### Finding a target minimum direct gap among crystals that contain lutetium

We are looking among 15 crystals that contain lutetium for one with a minimum direct gap of 5.13 eV, give or take 0.20 eV. Candidates are calculated one by one with PBEsol in GPAW 26.7.0. Before these calculations, the structures were relaxed with a different method, PBE. Each candidate's mean atomic mass is known beforehand and is listed here.

```
candidate          structure  mean atomic mass (u)
Lu3GaO6                   Cm                 69.06
La2LuTaO7               Cmmm                 67.79
LuAl2BiO6                 R3                 53.39
LaLuO3      cubic perovskite                 72.38
LuYAl2O6                  R3                 41.38
LuYTa2O8                  P2                 62.81
LaLuSc2O6              I-42m                 49.98
LaLuY2O6                  Cm                 58.77
LuAlO3                   R3c                 49.99
LuNbO4                  P2/c                 55.31
LaLuAl2O6              P-3m1                 46.38
LuTa2BiSe8                Cm                114.80
Lu2GaInO6              P-6m2                 63.05
LuYIn2O6               I-42m                 58.95
LuYO3       cubic perovskite                 62.37
```

Among crystals that contain lutetium, those with a higher mean atomic mass mostly have a smaller minimum direct gap, judging by earlier results. That shapes which candidate we try.

Our first run is on LuYTa2O8, which gives 4.35 eV. Too low. Next is LuAl2BiO6, whose mean atomic mass is lower at 53.39 u, and it gives 2.96 eV. The result for LuAl2BiO6 moved away from the target, against the rule of thumb, so mean atomic mass is clearly not the whole story. We carry on. We fell short, so the next pick has a lower mean atomic mass. That is LuYAl2O6, with 41.38 u, giving 5.16 eV. The search is done, since this crystal is the match. Total: three runs.